### Share of Hg replaced by Mg as a control on the heat capacity at 300 K of HgTe (zinc blende)

This search looks for the share of Hg replaced by Mg that brings the heat capacity at 300 K of HgTe (zinc blende) to 24.60 J/(K·mol of atoms) within 0.05 J/(K·mol of atoms). All runs use PBEsol in VASP 6.6.1. The available settings were limited to 0, 25, 50, 75 and 100 %.

The search begins at 100 %, with a result of 23.50 J/(K·mol of atoms).
Starting at the edge of the range produced a result that was too low. The search therefore continues on the one remaining side with 75 %, for which the calculation gives 23.76 J/(K·mol of atoms).
That step was in the right direction yet too small. Going further, to 50 %, gives 24.02 J/(K·mol of atoms).
The direction was right, the distance not. At 0 %, further on, the result is 24.57 J/(K·mol of atoms).
That result lies close enough to 24.60 J/(K·mol of atoms), so no further run is needed.

The complete set of runs, in the order in which they were made, is given in the table below.

```json
[
  {"share replaced (%)": 100, "isobaric heat capacity at 300 K (J/(K·mol of atoms))": 23.50},
  {"share replaced (%)": 75, "isobaric heat capacity at 300 K (J/(K·mol of atoms))": 23.76},
  {"share replaced (%)": 50, "isobaric heat capacity at 300 K (J/(K·mol of atoms))": 24.02},
  {"share replaced (%)": 0, "isobaric heat capacity at 300 K (J/(K·mol of atoms))": 24.57}
]
```